Which of these 12 crystals that contain caesium has a density of 4.3 g/cm³, within 0.1 g/cm³? We'll check them one by one, using optB88-vdW in CP2K.

First, the mean atomic mass. We already have it for all of them:

```
candidate          structure  mean atomic mass (u)
CsSbP2O8                 P-3                  37.1
CsSnI2Br                Pmmm                 117.1
Cs2SnBr6               Fm-3m                  96.0
Cs2InAgCl6             Fm-3m                  70.1
CsGeCl3     cubic perovskite                  62.4
Cs2PtC2                P-3m1                  97.0
Cs2NaYCl6              Fm-3m                  59.0
CsLuCdS3                Cmcm                  86.1
Cs2AuSbCl6             Fm-3m                  79.7
Cs2AgSbCl6             Fm-3m                  70.8
CsNaYTlCl6             F-43m                  66.2
Cs2PtBr3F3              Fmm2                  84.2
```

Here is a useful trend. Among crystals that contain caesium, when the mean atomic mass is higher, the density is mostly higher too. Earlier results show this. We follow it.

The first run is CsGeCl3, and it gives 3.5 g/cm³. Below target. Next is CsLuCdS3, whose mean atomic mass is higher, at 86.1 u. We get 5.1 g/cm³. Draw a straight line through the last two results. Target at a mean atomic mass of about 74.2 u. So we take Cs2AgSbCl6, whose mean atomic mass is 70.8 u. That gives 3.8 g/cm³. Linear estimate: a mean atomic mass of about 76.7 u. Closest remaining: Cs2AuSbCl6, at 79.7 u. Value: 4.3 g/cm³. So this is the crystal we were looking for.